# Finding the pressure that gives Re (hcp) a desired Drude plasma energy

At which pressure does the Drude plasma energy of Re (hcp) come to 7.779 eV, within a tolerance of 0.010 eV? To answer this, a series of PBEsol calculations was run in the unnamed plane-wave code. Calculations are available only at 0, 2.5, 5, 7.5 and 10 GPa, so the answer can be given only in terms of these settings.

The first run, at 10 GPa, gives 7.962 eV.

With the first run at one end of the range producing a value that was too high, only settings lying on one side were left to examine. Of these, 5 GPa came next, and the result was 7.852 eV.

From a straight line through the last two results, the target should be reached at about 1.7 GPa, and the run at the nearest available setting, 2.5 GPa, yields 7.805 eV.

The last two runs, joined by a straight line, suggest that the target lies at about 1.1 GPa. The next run therefore uses 0 GPa, the nearest setting available, and gives 7.746 eV.

The search ends without a setting that meets the tolerance. The target of 7.779 eV lies between the results at the neighbouring settings 0 GPa and 2.5 GPa, yet neither comes close enough, the nearer being 2.5 GPa with 7.805 eV. A straight line between the two results would reach the target at about 1.4 GPa.